The task is to find, among 12 crystals that contain aluminium, a crystal with a band gap of 1.6 eV, give or take 0.1 eV. Calculations with PBE+D3(BJ), carried out in CP2K 2026.2, are made for one candidate after another.

The mean atomic mass is already known for every candidate, and the table below lists it.

| candidate | mean atomic mass (u) |
|---|---|
| AlInAsP (Pmm2) | 61.92 |
| MgAlInO4 (R3m) | 32.87 |
| LaAlTe3 (P3m1) | 109.74 |
| Al2In2Se3S (P3m1) | 69.07 |
| GaAlP2 (R3m) | 39.66 |
| AlBiSe3 (R3c) | 94.58 |
| AlGa2P3 (I-4m2) | 43.23 |
| AlB3N4 (Cm) | 14.43 |
| Al2SbP (R3m) | 51.67 |
| AlGaSbN (Pmm2) | 58.12 |
| MgAl2As2 (R-3m) | 45.62 |
| GaAlN2 (P3m1) | 31.18 |

Since earlier results for crystals that contain aluminium show that a higher mean atomic mass mostly goes with a smaller band gap, the mean atomic mass of each candidate serves as a guide in choosing which one to try.

1. The first candidate is MgAl2As2, and its band gap comes out as 0.0 eV.
2. Since the value lies below the target, we turn to a crystal with a lower mean atomic mass, namely AlB3N4 with 14.43 u, and obtain 4.7 eV.
3. From the last two points, a straight line reaches the target at a mean atomic mass of about 35.00 u. We therefore calculate MgAlInO4, whose mean atomic mass of 32.87 u is closest, and obtain 2.5 eV.
4. Drawing a straight line through the two latest results, we expect the target near a mean atomic mass of 40.41 u. The closest remaining candidate is GaAlP2 (39.66 u), which yields 1.6 eV.

Because this result meets the target of 1.6 eV within the tolerance, this crystal is the one the search was after.